# Picking out one of the crystals that contain germanium by its Young's modulus

Goal: find a crystal among 16 crystals that contain germanium with a Young's modulus of 55.08 GPa ± 7.00 GPa. Each candidate gets its own SevenNet-l3i5 run in SevenNet.

The table lists the formation energy of each candidate, known from previous calculations.

| candidate | structure | formation energy (eV/atom) |
|---|---|---|
| NiPdSiGe | Pmn2_1 | −0.42 |
| GeSnO4 | P-42_1m | −1.59 |
| HfNiGe | half-Heusler | −0.69 |
| ZrHfSiGeO8 | P2 | −2.80 |
| NbSi2Ge4Pb | Pm | 0.18 |
| NiIrSiGe | Pmn2_1 | −0.48 |
| Pd4Pt2Si2Ge | Amm2 | −0.62 |
| Cu3Si2GeP6 | C2 | −0.14 |
| Mn3Ni3GeP2 | P-6 | −0.50 |
| Hf3Co3Si2Ge | P-6 | −0.78 |
| Mn2HgIr4Ge | R-3m | 0.01 |
| SiGeSnPbO8 | Imm2 | −1.54 |
| HfGeSn2O8 | Pm | −2.02 |
| ZnCu2GeTe3Se | P1 | −0.24 |
| Si4Ge5Sn | Cm | 0.03 |
| NiRu3Si3Ge | Pm | −0.51 |

Past results on crystals that contain germanium point one way. A higher formation energy usually comes with a lower Young's modulus, and that helps decide what to try. First candidate: ZrHfSiGeO8. Its Young's modulus comes out at 226.94 GPa. Too high. Going to a higher formation energy, I picked Pd4Pt2Si2Ge (−0.62 eV/atom), which gives 88.72 GPa. The last two results, joined by a straight line, point to a formation energy of about −0.09 eV/atom. Among the candidates left, Cu3Si2GeP6 is nearest, with −0.14 eV/atom, and gives 74.95 GPa. That's too high, so next is a crystal with a higher formation energy: NbSi2Ge4Pb, at 0.18 eV/atom. It gives 50.73 GPa. Done. NbSi2Ge4Pb comes out at 50.73 GPa, within range of 55.08 GPa. That took four runs.